The question here is which of 11 crystals of space group Pmn2_1 has a density of states near the Fermi level of 0.258 states/eV per atom, within 0.020 states/eV per atom. The density of states near the Fermi level is calculated for one candidate at a time with LDA in FLEUR MaX-R8.1. A prior relaxation with PBEsol provided the crystal structures on which these calculations are based. Already known for every candidate, the mean atomic mass is given in the following table.

| candidate | mean atomic mass (u) |
|---|---|
| CrCS | 32.0 |
| NiIrGe2 | 99.0 |
| TiPtSi2 | 74.8 |
| FeCoB2 | 34.1 |
| NiPdGe2 | 77.6 |
| CoCuSi2 | 44.7 |
| NiPtSiGe | 88.6 |
| TiIrGe2 | 96.3 |
| TiAl2Pt | 74.2 |
| ZnCuSi2 | 46.3 |
| Pt2SiGe | 122.7 |

The choice is guided by earlier results for crystals of space group Pmn2_1, where the density of states near the Fermi level is mostly lower when the mean atomic mass is higher.

The first candidate is Pt2SiGe, whose density of states near the Fermi level comes out as 0.231 states/eV per atom. This is too low, so the next candidate should have a lower mean atomic mass. The choice is NiIrGe2, whose mean atomic mass is 99.0 u, and it gives 0.190 states/eV per atom. For NiIrGe2 the value moved away from the target, which the rule of thumb did not predict. The mean atomic mass therefore does not decide the outcome alone, and the search continues. With the last result too low, NiPtSiGe is chosen next for its lower mean atomic mass of 88.6 u. Its calculation gives 0.266 states/eV per atom. This crystal satisfies the target within the tolerance, which ends the search after three runs.